**Searching over biaxial strain in the (001) plane for a target strain normal to the plane in VRu (CsCl type)**

At which biaxial strain in the (001) plane does the strain normal to the plane of VRu (CsCl type) come to −2.6 %, within 0.3 %? I answered this with LDA calculations in GPAW. The settings are limited to -2, -1, +1 and +2 %, so any run has to use one of them.

I started at +1 %, which gave −1.3 %.

The value so far is too high. Since a crystal that is stretched in a plane usually gets thinner across it, I moved to +2 %, which gave −2.5 %. Since this lies within the tolerance, no further runs were needed. The search took two runs in total.